## Density across crystals of space group R-3m: locating a target value

The search covers 12 crystals of space group R-3m, looking for a density of 8.22 g/cm³ with a tolerance of 0.20 g/cm³. Each candidate is calculated separately with PBE in VASP.

Each candidate comes with a known mean atomic mass, listed here.

```
candidate	mean atomic mass (u)
Al3In2N5	38
Si4Sn	46
Ge2Sn	88
ZnGeO2	43
PtTe	161
Si3Sb2	66
Y2AsN	67
CsLi3P2	36
Mn2Sn	76
In3P	94
Al3BN2	20
Pb3S2	137
```

The choice is guided by earlier results for crystals of space group R-3m: in these, a higher mean atomic mass mostly comes with a higher density.

The search opens with Al3In2N5, at 6.17 g/cm³. The next candidate, Mn2Sn, has a higher mean atomic mass of 76 u, chosen because the last result was too low. Its result is 7.05 g/cm³. Following a straight line through the two latest results, the target lies at a mean atomic mass near 127 u, so Pb3S2 (137 u), the nearest remaining candidate, is tried and gives 8.15 g/cm³. This crystal meets the target of 8.22 g/cm³, so the search ends after three runs.